Which of 13 point defects in crystals that contain silicon has a maximum gap near the Fermi level of 4.235 eV, to within 0.100 eV? The maximum gap near the Fermi level is obtained candidate by candidate from LDA calculations in GPAW 26.7.0.

Each candidate's change in volume per atom has been determined in earlier calculations. The values are as follows.

```
candidate  crystal structure                      defect  change in volume (%)
Si5GeN8                   Pm   C-doped, cell of 42 atoms                  0.95
SiGe                wurtzite   B-doped, cell of 36 atoms                 -2.39
TiSiO4                  Cmmm  Ta-doped, cell of 24 atoms                  1.69
Si3Ge                   C2/m                       25% P                 -1.99
Na2SiO3               Cmc2_1  Cl-doped, cell of 36 atoms                  6.80
SiO2                   I-42d                      25% Li                 25.86
Si3N4                  I-43d   S-doped, cell of 28 atoms                  4.31
Si3SnO8                 C2/m  Al-doped, cell of 36 atoms                  1.16
Si9Ge                    R3m  Al-doped, cell of 40 atoms                  0.63
Zr3Si5C8                 P-4  Sb-doped, cell of 32 atoms                  2.32
Si3Ge3N8                  R3  In-doped, cell of 28 atoms                  3.11
Si2Ge                   P3m1  As-doped, cell of 36 atoms                  0.21
SiC                   P6_3mc                    4.17% Ge                  3.47
```

The choice of candidates rests on a trend seen in earlier results for point defects in crystals that contain silicon, where a larger change in volume per atom mostly comes with a larger maximum gap near the Fermi level.

The search begins with Ta-doped TiSiO4, whose maximum gap near the Fermi level comes out as 1.171 eV. A result below the target calls for a crystal with a larger change in volume per atom. The next candidate, Cl-doped Na2SiO3 (6.80 %), gives 3.558 eV. The value lies below the target. The search therefore moves to SiO2 with 25% Li, with a larger change in volume per atom of 25.86 %, and obtains 4.258 eV. The result matches the target of 4.235 eV within the tolerance, so this is the crystal that was looked for.